### Setting the mean nearest-neighbour distance of AlGa2Sb3 (C2/m) by varying the biaxial strain in the (001) plane

The mean nearest-neighbour distance of AlGa2Sb3 (C2/m) depends on the biaxial strain in the (001) plane. Runs with PET-OMat-S in UPET are used to find where it comes to 2.83 Å, within 0.01 Å. Runs can only be done at -2, -1, 0, +1 and +2 %. Nothing in between is available.

The first run, at 0 %, gives 2.89 Å.

The value so far is too high. Since stretching a crystal usually moves its atoms apart, the next run moves to -2 %, which gives 2.83 Å. The target of 2.83 Å is met within the tolerance, and the search finishes after two runs.